# Finding the strain along [110] under uniaxial stress that sets the volume per atom of Al2Cu (I4/mcm)

For Al2Cu (I4/mcm), the strain along [110] under uniaxial stress is changed until the volume per atom is 14.368 Å³, within 0.008 Å³. All runs are done with PBEsol in VASP. Only the values -2.4, -1.6, -0.8 and 0 % can be sampled in the calculations.

At 0 %, the first run gives 14.479 Å³. The value so far is too high. We know that stretching a crystal usually gives it more volume. The next run therefore used −1.6 %. It gave 14.365 Å³. This value is close enough to the target. The search is complete after two runs.